**Ca5CdO6 (Cm): uniaxial stress against strain along [100] under uniaxial stress**

The target is a uniaxial stress of 1.9 GPa for Ca5CdO6 (Cm), within 0.2 GPa. The setting to vary is the strain along [100] under uniaxial stress. Each run uses PET-OMAD-S in UPET. Runs are possible only at -1.5, -0.75, +0.75 and +1.5 %.

At +0.75 %, the first run gives 0.9 GPa. The value so far is too low. We know that more stretching needs more tensile stress. So the next setting is +1.5 %. It gives 1.8 GPa. This is within the tolerance of the target value. We stop here after two runs.